Which biaxial strain in the (010) plane gives HfTi3O8 (Cm) the wanted volume per atom

We search for the biaxial strain in the (010) plane that brings the volume per atom of HfTi3O8 (Cm) to 12.9 Å³, allowing 0.1 Å³, using PBEsol in SIESTA. Calculations can be done at -1.2, 0, +1.2 and +2.4 % only, which sets the resolution of the answer.

Starting from 0 %, the calculation returns 12.5 Å³. Setting +1.2 % is tried next and gives 12.7 Å³. The choice follows from the last result being too low, since stretching a crystal usually gives it more volume.

A straight line through the last two runs reaches the target at about +2.4 %. The nearest available setting is +2.4 %, which gives 12.9 Å³. With this, the target is met and the search is complete.